This search aims to find which of 12 crystals of space group Pmmm that contain silicon reaches a formation energy of -0.3289 eV/atom, to within 0.0200 eV/atom. The calculations use PET-OMAD-S in UPET, one crystal after another.

Each candidate comes with a known mean atomic mass, collected in the table below.

```
candidate   mean atomic mass (u)
Ta3Si5                        85
HfNb3Si4                      71
HfTi2VSi4                     55
W2SiGeTe8                    124
ZrTi2TaSi4                    60
HfTa3Si4                     104
ZrHf2MoSi4                    82
Na6SiTe                       37
HfTi3Si4                      54
ZrVPd2Si4                     58
Ti2TaNbSi4                    60
Hf2TaVSi4                     88
```

Among crystals of space group Pmmm that contain silicon, the mean atomic mass and the formation energy tend to rise together in earlier results, so a higher mean atomic mass points to a higher formation energy. This helps decide where to look.

The first candidate is HfTi3Si4, and its formation energy comes out at -0.5778 eV/atom.

Being too low, the result points towards a higher mean atomic mass, so ZrHf2MoSi4 is tried next. Its mean atomic mass is 82 u, and it yields -0.4322 eV/atom.

A linear estimate places the target at a mean atomic mass of around 102 u, so the next candidate is HfTa3Si4, whose mean atomic mass is 104 u. It gives -0.3457 eV/atom.

That falls inside the tolerance, so this is the crystal the search set out to find.